Among 10 crystals that contain lithium, a crystal with a longitudinal speed of sound of 4.671 km/s, within 0.060 km/s, was sought. The longitudinal speed of sound was calculated for one candidate at a time with PBEsol in the unnamed plane-wave code. For all candidates, the mean atomic mass is already known and is given in the following table.

| candidate | structure | mean atomic mass (u) |
|---|---|---|
| LiLuRhSb | F-43m | 102 |
| LiScRhSb | F-43m | 69 |
| Li9SbAs2 | Immm | 28 |
| Li2NbF6 | P-31m | 25 |
| Li9Sb2As | Immm | 32 |
| LiSbSe2 | I4_1/amd | 72 |
| Li2HfF6 | P-31m | 34 |
| LiInSe2 | I4_1/amd | 70 |
| Li3AlGa2O6 | Cm | 24 |
| Li2PbF6 | P321 | 37 |

The choice of candidates relied on earlier results for crystals that contain lithium, in which the longitudinal speed of sound is mostly lower where the mean atomic mass is higher.

Starting with Li9SbAs2, the longitudinal speed of sound comes out as 5.073 km/s. The result is too high. The next candidate, Li2HfF6, has a higher mean atomic mass (34 u) and gives 4.636 km/s. With this result within the tolerance, the search is complete. It required two runs.